Goal: an ionisation energy of 5.212 eV (within 0.010 eV) for SnSb2Te4 (single layer), to be reached by adjusting the biaxial strain in its plane. All runs used LDA in GPAW. The runs were limited to 0, +0.75, +1.5 and +3 %. No other settings were possible.

A first calculation at 0 % gave 4.979 eV.

The result of the first run, made at an end of the range of settings, was too low. That left only the settings on one side. +1.5 % was tried next and gave 5.130 eV.

A straight line through the last two runs reached the target at about +2.31 %. The nearest available setting was +3 %, which gave 5.216 eV.

This result was close enough to the target of 5.212 eV, within the tolerance, and the search was finished.